Among 13 crystals of four elements, which one has an effective hole mass equal to 2.53 mₑ, to within 0.05 mₑ? We answer this by calculating the effective hole mass of candidates in turn, using r2SCAN in VASP. It should be borne in mind that the atomic positions and cell shapes come from a prior relaxation with PBEsol.

Earlier calculations have provided the band gap for every candidate. These are collected in the following table.

| candidate | band gap (eV) |
|---|---|
| RbPbI2Br (P4/mmm) | 1.588 |
| Ge2Bi2Te4Se (Cm) | 0.372 |
| Mg3ZnCd4Te8 (I-4m2) | 1.823 |
| RbInBrCl (P4mm) | 2.984 |
| ScGaAsN (P3m1) | 0.790 |
| HfTiPb2O6 (R3m) | 2.954 |
| Cd6Te3Se2S (Pm) | 0.939 |
| YScAl2N4 (P4/mmm) | 0.888 |
| SiGeP2O (Cc) | 1.344 |
| AlGaInP3 (P3m1) | 1.553 |
| MgAlInO4 (R3m) | 3.318 |
| Sb2SeSI2 (Pmn2_1) | 1.418 |
| SiGeSn2O8 (Cmmm) | 2.156 |

Among crystals of four elements, a larger band gap has mostly gone with a larger effective hole mass in earlier results, and this guides which candidate to try.

For the first candidate, SiGeSn2O8, we obtain an effective hole mass of 1.40 mₑ.

The target has not been reached, and so the next choice is RbInBrCl, with a larger band gap (2.984 eV). This gives 1.21 mₑ.

Contrary to the rule of thumb, RbInBrCl takes us further from the target. Clearly the band gap does not settle the matter alone, and we continue. Since the value is too low, we choose MgAlInO4, with a larger band gap of 3.318 eV, and obtain 2.53 mₑ.

So this is the crystal we were seeking, and no further candidates need be examined.